The target is a volume per atom of 19.1 Å³ ± 0.1 Å³ for ScCu3Se3 (R-3). The biaxial strain in the (0001) plane is varied, and each setting is evaluated with vdW-DF-cx in SIESTA 5.4.2. Calculations are available only at -1.5, 0, +1.5 and +3 %.

The first setting tested was +1.5 %, giving 18.8 Å³. As the result is too low and stretching a crystal usually gives it more volume, the search was moved accordingly. With +3 %, 19.2 Å³ was obtained. The target of 19.1 Å³ is thereby met within the tolerance, and the search was stopped.